At what biaxial strain in the (010) plane does MgHf2O5 (Cmcm) attain an in-plane stress of 1.1 GPa, to within 0.3 GPa? Calculations with PBEsol in VASP are used to answer this. Calculations are available only at the following settings: -1, -0.5, +0.5 and +1 %.

The initial setting is -0.5 %. This gives -1.4 GPa.

So far the value is too low. It is known that more stretching needs more tensile stress. The search therefore moves to +0.5 %, and the result is 1.3 GPa.

With this result inside the tolerance, the search is complete after two runs.